## Worked solution: a target formation energy among crystals that contain tin

The task is to pick from 10 crystals that contain tin one whose formation energy is −1.26 eV/atom, to within 0.10 eV/atom. I run r2SCAN+D3(BJ) calculations in the unnamed code for one candidate after another. The mean atomic mass of each candidate is already known and listed below.

```
candidate          mean atomic mass (u)
Li2SnF6 (P321)                       27
ZrSn3Se8 (P2/m)                      90
Li6Si2SnF18 (P3)                     21
Li6SiSn2F18 (P3)                     24
ZrSnO4 (I4_1/a)                      46
Hf2Sn2SeS7 (P3m1)                    75
Zr2Sn2SeS7 (P3m1)                    60
Ti2Sn2SeS7 (P3m1)                    53
Sn4TeS7 (P3m1)                       69
ZrSnTe4 (P2/m)                      120
```

Earlier results for crystals that contain tin show that those with a higher mean atomic mass mostly have a higher formation energy. I use this to choose the next candidate.

For Li6Si2SnF18, my first candidate, I obtain −3.26 eV/atom. The result is below the target. Next I try Hf2Sn2SeS7, whose mean atomic mass is higher (75 u), and obtain −1.22 eV/atom. This crystal meets the requirement, and the search ends.